The task was to find the biaxial strain in the (0001) plane that brought the strain normal to the plane of Cd4TeSe2S (P3m1) to -0.850 %, within 0.080 %. Each run was a PBE calculation done in GPAW. We restricted ourselves to -1, -0.5, +0.5 and +1 %, because no calculations could be carried out at any other setting.

We began with a run at -1 %, which gave 0.859 %. We were too high at this stage. Since a crystal that is stretched in a plane usually gets thinner across it, we moved to -0.5 %, on the side that should correct this. That run gave 0.424 %.

A straight line through the last two runs reached the target at about +0.96 %. The nearest setting available was +1 %, which gave -0.820 %. The value lay within the tolerance, and the search was complete after three runs.